Calculations with PBEsol in VASP 6.6.1 were used to find the strain along [0001] under uniaxial stress at which GaCuO2 (R-3m) has an electronic permittivity of 5.97, within 0.01. Runs can be performed at -0.8, 0, +0.8 and +1.6 %, and at no other setting.

The first run, at −0.8 %, gave 5.90.

The search began at an extreme setting. That run gave a value below the target. All remaining candidates therefore lie on one side. The next run, at 0 %, gives 5.93.

The last two runs define a straight line that meets the target at roughly +1.07 %. The nearest setting we could use was +0.8 %, and it gave 5.97.

This lies within the tolerance of the target value. No further runs are needed.